# Finding the biaxial strain in the (001) plane that gives ZnCd2WN4 (Pc) the volume per atom we want

We run VASP with PBEsol on ZnCd2WN4 (Pc) and change the biaxial strain in the (001) plane until the volume per atom lands on 14.09 Å³, within 0.02 Å³. The runs are limited to -1.5, -0.75, 0, +0.75 and +1.5 %, and nothing in between.

The first run, at 0 %, gives 14.05 Å³. Right now we are too low. Here the physics helps: stretching a crystal usually gives it more volume. That points us to +0.75 %, which gives 14.15 Å³. We end up stuck between 0 % and +0.75 %. They are neighbours, and 14.09 Å³ lies between their results, yet neither is within the tolerance. 0 % comes closest with 14.05 Å³. A straight line between the two puts the target at roughly +0.30 %.